At what pressure does the lattice parameter b of MnFe3CoNi3 (Pmm2) reach 8.07 Å, within 0.01 Å? This is determined by calculations with MEAM in LAMMPS. Calculations are possible at 0, 3, 6 and 9 GPa and at no other settings.

The first run, at 0 GPa, gives 8.16 Å. As pressure usually shortens the lattice parameters, and the present result is too high, the setting 3 GPa lies on the appropriate side. Its run gives 8.11 Å. Drawing a straight line through the last two results places the target at about 5.4 GPa. The run is made at 6 GPa, the nearest setting, and gives 8.07 Å. This agrees with the target of 8.07 Å within the tolerance. The search stops.